### Which biaxial strain in its plane gives MoSe2 (single layer) the wanted ionisation energy

The target is an ionisation energy of 5.401 eV for MoSe2 (single layer), within 0.008 eV, and the setting to find is the biaxial strain in its plane. The runs used HSE06@PBE in GPAW. Before these calculations, the structures were relaxed with r2SCAN, a different method. The setup allows runs at -2, -1, 0, +1 and +2 % and at no other settings.

At 0 %, the first run gives 5.436 eV. Since the result is too high and a single run shows no direction, I ran -2 % next. It gives 5.359 eV.

A straight line through the last two runs reaches the target at about -0.9 %. The nearest available setting is -1 %, which gives 5.396 eV. This meets the target of 5.401 eV within the tolerance, and the search stops after three runs.